Searching over biaxial strain in the (0001) plane for a target density in AlGaO3 (R-3)

The aim here is to find the biaxial strain in the (0001) plane that gives AlGaO3 (R-3) a density of 5.06 g/cm³, within 0.02 g/cm³. I ran the calculations with PBEsol in VASP. The settings are limited to -3, -1.5, 0, +1.5 and +3 %, so any run has to use one of them.

The first run, at 0 %, gave 5.26 g/cm³. The value so far is too high. Since stretching a crystal usually lowers its density, I moved to +3 %, which gave 5.05 g/cm³. Since this lies within the tolerance, no further runs were needed. The search took two runs in total. Between the runs, an interpolation puts the exact value of 5.06 g/cm³ at about +2.86 %.